Calculations with HSE06@PBE in GPAW were run to find the biaxial strain in the (001) plane that brought the band gap of LiGa2AgS4 (I-42m) to 2.499 eV within 0.010 eV. The structures were not relaxed in these runs. They had been relaxed earlier with PBEsol. Only the settings -1.2, 0, +1.2 and +2.4 % were available for runs.

The first run, at 0 %, gave 2.597 eV. The result exceeded the target, and a single run did not show which way to go. A second run at −1.2 % gave 2.682 eV. The last two runs, joined by a straight line, indicated about +1.4 %. At +1.2 %, the closest available, the result was 2.502 eV. The tolerance was met, and the search ended here.